### Looking through crystals of space group Imm2 that contain sulfur for the right effective electron mass

Which of these 8 crystals of space group Imm2 that contain sulfur has an effective electron mass of 0.143 mₑ, within 0.004 mₑ? We calculate the effective electron mass one candidate at a time with GLLB-SC in GPAW. All geometries come from an earlier relaxation with PBEsol. Earlier calculations already give the minimum direct gap of each candidate, listed below.

| candidate | minimum direct gap (eV) |
|---|---|
| ZnCd4Se2S3 | 1.784 |
| Zn5TeSe2S2 | 1.749 |
| Cd5TeSe2S2 | 1.066 |
| Zn2HgSeS2 | 1.421 |
| Zn2BeSeS2 | 4.264 |
| Zn2CdSeS2 | 2.425 |
| MgZn2SeS2 | 3.767 |
| CaZn2SeS2 | 3.630 |

For crystals of space group Imm2 that contain sulfur, past results suggest that a larger effective electron mass usually comes with a larger minimum direct gap. We pick candidates with that in mind. First up is Zn2BeSeS2, with an effective electron mass of 0.227 mₑ. To bring the value down to the target, we chose a crystal with a smaller minimum direct gap, namely Zn2CdSeS2 at 2.425 eV. The result is 0.161 mₑ. The straight line through the last two results reaches the target at a minimum direct gap of about 1.923 eV, so ZnCd4Se2S3, with 1.784 eV, is next. It comes out at 0.141 mₑ. That matches the target of 0.143 mₑ, so this crystal is our answer and the search is done.